# Screening films that contain gallium by minimum direct gap

From 12 films that contain gallium, find one with a minimum direct gap of 1.7 eV, to within 0.1 eV. Candidates are calculated singly with PBEsol in VASP. The mean nearest-neighbour distance of each candidate is known from earlier calculations:

| candidate | crystal structure | film | mean nearest-neighbour distance (Å) |
|---|---|---|---|
| AlGa2N3(010) | Immm | 6.2 Å | 2.0534 |
| AlGa2P3(100) | Imm2 | 5.8 Å | 2.3369 |
| Ga2O3(0001) | R-3c | 4.5 Å | 1.8257 |
| GaAgO2(110) | I-42d | 5.4 Å | 1.8808 |
| Ga2In3Sb5(100) | C2 | 10.1 Å | 2.7798 |
| Al2GaP2N(100) | Imm2 | 7.2 Å | 2.1140 |
| Al3GaBiAs3(11-20) | R3m | 10.3 Å | 2.4833 |
| Ga2InAs2P(100) | I-4m2 | 8.1 Å | 2.4308 |
| Al3GaSb4(11-20) | R3m | 10.9 Å | 2.6512 |
| Ga4InAs2P3(010) | Cm | 4.0 Å | 2.3374 |
| GaAlN2(110) | – | 10 Å, Al at the surface | 2.0471 |
| AlGaCu2O4(10-10) | P-3m1 | 5.0 Å | 1.8495 |

Since earlier results for films that contain gallium mostly pair a larger mean nearest-neighbour distance with a smaller minimum direct gap, this trend directs the search. The first candidate is Ga2O3(0001), with a minimum direct gap of 2.4 eV. Too high. Next is Al2GaP2N(100), chosen for its larger mean nearest-neighbour distance of 2.1140 Å, and it gives 0.6 eV. By a linear estimate from the last two results, the target lies at a mean nearest-neighbour distance near 1.9378 Å. Closest among the rest is GaAgO2(110), at 1.8808 Å, which gives 1.1 eV. Below the target: a smaller mean nearest-neighbour distance is needed, and AlGaCu2O4(10-10), at 1.8495 Å, gives 1.8 eV. Here the crystal meets the target of 1.7 eV, and no further candidates need checking.